# Finding the pressure for a target lattice parameter a in Cu2IrReN6 (R-3)

This run series determines the pressure at which the lattice parameter a of Cu2IrReN6 (R-3) reaches 5.0288 Å, within 0.0040 Å. Each run is a PBEsol calculation in GPAW. The available settings are limited to 0, 4, 8, 12 and 16 GPa.

Run one uses 16 GPa. It yields 5.0123 Å. The current value is too low. It is known that pressure usually shortens the lattice parameters. The search therefore moves to 12 GPa, which gives 5.0290 Å. The target of 5.0288 Å is reached within the tolerance. The search stops after two runs.